For AlP (zinc blende), the mean nearest-neighbour distance depends on the share of Al replaced by In. We look for the setting that gives 2.55 Å, within 0.01 Å, using PBEsol in VASP 6.6.1. The choice is restricted. Runs are possible at 0, 25, 50, 75 and 100 %, and not at values in between.

At 50 %, the starting point, the value comes out as 2.42 Å. That is too low. One run does not show which way to go, so a second run follows at 25 %. It gives 2.40 Å. That step took us away from the target. We turn around and try 75 %, obtaining 2.44 Å. The last step went the right way but not far enough. The next run goes further, to 100 %, and gives 2.55 Å. We are now within the tolerance, and the search is complete.